The question is at which share of Ge replaced by Si the lattice parameter c of TiVGe2 (Pmm2) reaches 4.99 Å, within 0.01 Å. I answered it with PBE calculations in CP2K 2026.2. My runs are limited to 0, 25, 50, 75 and 100 %, with nothing in between.

First I tried 0 %. That gives 5.08 Å.

With the first run placed at one end of the range of settings and its result too high, all remaining candidates lie on a single side. Among them, 50 % comes next, and it gives 4.99 Å.

That meets the target within the tolerance, after two runs.